### Finding the strain along [010] under uniaxial stress that gives TiWSi2 (Pmc2_1) its target uniaxial stress

At which strain along [010] under uniaxial stress does the uniaxial stress of TiWSi2 (Pmc2_1) hit −2.866 GPa, within 0.500 GPa? We find out by running PET-OMat-S calculations in UPET. The settings available for runs are -1.5, -0.75, +0.75 and +1.5 %, and only those.

We start at −1.5 % and get −5.570 GPa.

So far the result is too low. We know that more stretching needs more tensile stress, so that points to −0.75 % as the next setting. It gives −2.775 GPa.

The search ends here, since this is within the tolerance. Total: two runs.

Exactly −2.866 GPa would fall at about −0.774 %, going by interpolation between the runs.